We look for the pressure that gives CdP2 (Pna2_1) a minimum direct gap of 1.76 eV, within 0.01 eV. Each run is a vdW-DF-cx calculation in SIESTA. These calculations start from structures that were already relaxed with HSE06. Runs were possible at a fixed set of settings only. These were 0, 1, 2, 3 and 4 GPa.

At 0 GPa, the calculation gives 1.73 eV.

A value that is too low at an end of the range leaves just one direction to go. So the search moves to 1 GPa. This run gives 1.76 eV. The value is within the tolerance. No further runs are needed.